We seek, among 10 crystals of three elements, a crystal whose band gap equals 3.886 eV to within 0.200 eV, calculating the band gap of each candidate in turn with GPAW 26.7.0 using PBE+D3. Structural relaxation preceded the calculations and was performed with LDA.

Listed below is the known mean atomic mass of each candidate crystal.

\begin{tabular}{lr}
\hline
candidate & mean atomic mass (u) \\
\hline
Zn3SeS2 (Cc) & 56.5 \\
LiSi2N3 (Cmc2\_1) & 17.5 \\
Al2AsP (P3m1) & 40.0 \\
GaInSb2 (P3m1) & 107.0 \\
Mg3SeS2 (P-3m1) & 36.0 \\
MgZnSe2 (P6\_3mc) & 61.9 \\
Li5AgCl6 (C2/m) & 29.6 \\
InTlSe2 (I4/mcm) & 119.3 \\
Al2AsP (P-4m2) & 40.0 \\
GaIn2P3 (Cm) & 65.4 \\
\hline
\end{tabular}

Earlier results for crystals of three elements point to a common trend: where the mean atomic mass is higher, the band gap is mostly smaller. This relation guided the choice of candidates.

Beginning with LiSi2N3, one obtains a band gap of 5.157 eV. Because the last value is too high, Al2AsP (P3m1) is chosen next for its higher mean atomic mass of 40.0 u, yielding 1.253 eV. A straight line through the last two results puts the target at a mean atomic mass of about 24.8 u. Of the remaining candidates, Li5AgCl6 comes nearest with 29.6 u, and it gives 3.780 eV. This value matches the target of 3.886 eV within the tolerance, so this crystal is the one sought.